A search of crystals of three elements by mean nearest-neighbour distance

This section searches 15 crystals of three elements for one with a mean nearest-neighbour distance of 1.78 Å. A deviation of 0.04 Å is allowed. Each candidate is calculated separately with rev-vdW-DF2 in VASP 6.6.1. The mean atomic mass does not need to be calculated. The table lists it for every candidate.

| candidate | structure | mean atomic mass (u) |
|---|---|---|
| GaIn7S8 | Cm | 70.6 |
| SiGe5Sn4 | Imm2 | 86.6 |
| Al2TeSe | R3m | 65.1 |
| Hf3GeSn2 | P-6m2 | 140.9 |
| GaInS3 | Cmc2_1 | 56.1 |
| BiSb3Te6 | Cm | 134.0 |
| W2S3O3 | Cmm2 | 64.0 |
| VW3Se8 | Imm2 | 102.9 |
| HfPtSe4 | P-3m1 | 114.9 |
| CrMoSe4 | P-6m2 | 77.3 |
| In2ICl | Amm2 | 98.0 |
| ZrCrSe4 | P2/m | 76.5 |
| Mo2Te3Se | Imm2 | 108.9 |
| B2AsN | P-6m2 | 27.6 |
| HgPbTe2 | P3m1 | 165.7 |

We use a trend to guide the search. For crystals of three elements, earlier results link a higher mean atomic mass to a larger mean nearest-neighbour distance in most cases.

I started with ZrCrSe4. The calculation gives 2.55 Å. The value lies above the target. A crystal with a lower mean atomic mass is therefore next. This is B2AsN, at 27.6 u. The result is 1.76 Å. The result lies within the tolerance. This crystal is the answer, found after two runs.